I sought the biaxial strain in the (110) plane at which the Fermi velocity of Mg2AgPd (P4/mmm) reaches 9.472 ×10⁵ m/s within 0.010 ×10⁵ m/s, using PBE calculations in the unnamed plane-wave code. Calculations can be carried out only at the following settings: 0, +1.2, +2.4 and +3.6 %.

I began at 0 % and obtained 9.584 ×10⁵ m/s. Starting from an extreme setting gave a value that was too high. With every remaining setting on one side, +2.4 % was tried next, and the result was 9.406 ×10⁵ m/s. From a linear estimate through the last two points, the target should lie at roughly +1.5 %. I chose +1.2 % as the nearest available setting, which gave 9.475 ×10⁵ m/s. This lies within the tolerance around the target of 9.472 ×10⁵ m/s, so I ended the search after three runs.